The aim is a crystal among 10 crystals of space group I4/m that contain oxygen whose maximum zone-centre phonon frequency without LO shift is 775.7 cm⁻¹, within 4.0 cm⁻¹. The maximum zone-centre phonon frequency without LO shift is obtained with PBE in VASP 6.6.1 for one candidate after another.

The following values of mean nearest-neighbour distance come from earlier calculations on the candidates.

```json
[
  {"candidate": "Sr2TiSnO6", "mean nearest-neighbour distance (Å)": 2.1172},
  {"candidate": "Zr4HfO10", "mean nearest-neighbour distance (Å)": 2.2056},
  {"candidate": "Sr2MgMoO6", "mean nearest-neighbour distance (Å)": 2.0849},
  {"candidate": "Sr2TaGaO6", "mean nearest-neighbour distance (Å)": 2.1286},
  {"candidate": "HfTiPb2O6", "mean nearest-neighbour distance (Å)": 2.1367},
  {"candidate": "Ba2CaTeO6", "mean nearest-neighbour distance (Å)": 2.1750},
  {"candidate": "Ba2CaWO6", "mean nearest-neighbour distance (Å)": 2.1542},
  {"candidate": "Sr2HfTiO6", "mean nearest-neighbour distance (Å)": 2.1231},
  {"candidate": "Sr2HfSnO6", "mean nearest-neighbour distance (Å)": 2.1883},
  {"candidate": "Sr2ZrSnO6", "mean nearest-neighbour distance (Å)": 2.1947}
]
```

Earlier results for crystals of space group I4/m that contain oxygen show that those with a larger mean nearest-neighbour distance mostly have a lower maximum zone-centre phonon frequency without LO shift. This trend guided the choice of candidates. First, Sr2HfTiO6 is calculated: 795.9 cm⁻¹. The result exceeds the target. HfTiPb2O6, whose mean nearest-neighbour distance is larger at 2.1367 Å, follows and gives 774.6 cm⁻¹. This crystal satisfies the target, and no further candidates are needed.